## RuO2 (rutile): finding the right biaxial strain in the (001) plane for a target mean nearest-neighbour distance

What biaxial strain in the (001) plane puts the mean nearest-neighbour distance of RuO2 (rutile) at 1.932 Å? Within 0.003 Å is good enough. We try settings one by one with PET-MAD-S 1.6 in UPET. We can't pick any setting we like. We can run at -2.4, -1.2, 0, +1.2 and +2.4 %, and only there.

Start with 0 %. It comes out at 1.941 Å. Right now we are too high. Here is the physics: stretching a crystal usually moves its atoms apart. That points to −1.2 %. The result is 1.924 Å. Look at −1.2 % and 0 %. They are next to each other, and 1.932 Å lies between their results. But neither is within the tolerance. −1.2 % is closer, with 1.924 Å. If we join the two results with a straight line, we reach 1.932 Å at roughly −0.6 %.